For LiF (wurtzite), we look for the biaxial strain in the (11-20) plane that gives a volume per atom of 10.51 Å³ within 0.02 Å³, using CHGNet 0.3.0 calculations in the chgnet package. Runs are possible only at -2, -1, 0, +1 and +2 %, and the search therefore stays within this set.

Starting at +1 %, we find 10.70 Å³. So far the value is too high. We know that stretching a crystal usually gives it more volume. The next run therefore uses -1 % and returns 10.51 Å³. This lies within the tolerance, and the search ends after two runs.